### Biaxial strain in the (110) plane needed for a given strain normal to the plane of Hf4Co7Ge6 (Im-3m)

Which biaxial strain in the (110) plane gives Hf4Co7Ge6 (Im-3m) a strain normal to the plane of -0.94 %, within 0.10 %? Runs with PET-OMat-S in UPET 0.3.1 are used to find it. Runs are available only at -1.5, -0.75, +0.75 and +1.5 %.

The first run, at -1.5 %, gives 1.05 %. So far the result is too high. Because a crystal that is stretched in a plane usually gets thinner across it, the search moved to +0.75 %. That run gave -0.47 %. A straight line through the last two results meets the target near +1.45 %. The run at +1.5 % gives -0.92 %. This value lies close enough to the target of -0.94 %. The search is complete.